At what biaxial strain in the (100) plane does the density of ZrNb7 (P2/m) come to 8.670 g/cm³, within a tolerance of 0.005 g/cm³? Calculations with PBEsol in GPAW 26.7.0 are used to find out. For this question the available runs cover -2.25, -1.5, -0.75 and 0 % only.

At 0 %, the starting point, the calculation yields 8.588 g/cm³. So far the result is too low. It is known that stretching a crystal usually lowers its density, so -0.75 % is the natural next step, and it gives 8.623 g/cm³. A linear estimate from the last two results puts the target near -1.76 %, so the next run is at -1.5 %, the closest setting available, and gives 8.655 g/cm³. Still short of the target after a step in the right direction, the next run goes on to -2.25 % and gives 8.682 g/cm³. The search ends without a setting inside the tolerance. The target of 8.670 g/cm³ lies between the results for -2.25 % and -1.5 %, which are neighbours among the available settings, but both miss it. The closest is -2.25 %, with 8.682 g/cm³. Interpolating linearly between them places the target at roughly -1.92 %.